To find the pressure at which MgGeO3 (R-3) had a band gap of 6.4 eV, within 0.1 eV, a series of HSE06@PBE calculations was run in GPAW 26.7.0. These calculations were based on structures that had earlier been relaxed with PBEsol. Runs were possible at 0, 4, 8 and 12 GPa and at no intermediate or further settings.

The first run, at 0 GPa, gave 5.7 eV. At the outermost setting the value was too low. This left the settings on one side only, and of these 4 GPa was taken next. It gave 6.0 eV. A linear estimate from the last two runs put the target at about 9.3 GPa, so the next run was made at the nearest available setting, 8 GPa. It gave 6.2 eV. A straight line through the last two runs reached the target at about 12.0 GPa. The nearest available setting was 12 GPa, which gave 6.4 eV. That value was close enough to 6.4 eV, and no further runs were made. In total the search took four runs.